## Search over the pressure for a specified lattice parameter b in ZrNbSiGe (Pmm2)

Target: a lattice parameter b of 7.435 Å for ZrNbSiGe (Pmm2), within 0.006 Å. The setting varied is pressure, and each run is carried out with LDA in VASP. Runs are possible at 0, 3, 6 and 12 GPa and at no other setting.

Starting at 0 GPa gives a value of 7.483 Å. At this point the result is too high. It is known that pressure usually shortens the lattice parameters, so the search moves to 6 GPa, obtaining 7.420 Å. With the target bracketed by 0 GPa and 6 GPa, the search continues at 3 GPa. The result is 7.448 Å. The workflow reports no suitable setting. The target, 7.435 Å, falls between the results of the adjacent settings 3 GPa and 6 GPa, and neither is within the tolerance. 3 GPa is the closer, giving 7.448 Å. A linear estimate puts the crossing at about 4.4 GPa.